The question is which of 13 crystals that contain aluminium has a band gap of 2.06 eV, within 0.10 eV. I calculated the band gap for one candidate at a time, with RPBE in VASP 6.6.1. Before these calculations, the structures were relaxed with PBE. The mean atomic mass is already known for each candidate. Here it is:

| candidate | mean atomic mass (u) |
|---|---|
| AlIn3P2N2 (Amm2) | 58 |
| ScAl2GaO6 (P2_1/c) | 26 |
| ScAlIn2N4 (Cm) | 45 |
| AlP (wurtzite) | 29 |
| HfAl4C4 (P-3m1) | 37 |
| CaLiAlF6 (P-31m) | 21 |
| AlGa2Sb3 (Cc) | 89 |
| Al2Cu2Se3S (C2) | 56 |
| TiAl4C4 (P-3m1) | 23 |
| AlIn3P2N2 (Imm2) | 58 |
| AlGa2N3 (P3m1) | 35 |
| AlCoCu2 (P-3m1) | 53 |
| HfNbAlC (P-3m1) | 78 |

I went by a trend seen in earlier results for crystals that contain aluminium. Those with a higher mean atomic mass mostly have a smaller band gap.

ScAl2GaO6 came first. Its band gap is 2.69 eV. The result is above the target. I moved to a crystal with a higher mean atomic mass, HfAl4C4 with 37 u. It comes out at 0.00 eV. The last two results, on a straight line, reach the target at a mean atomic mass near 29 u. Among the candidates left, AlP is nearest with 29 u. It comes out at 2.05 eV. This is the one. The search among the crystals stops here.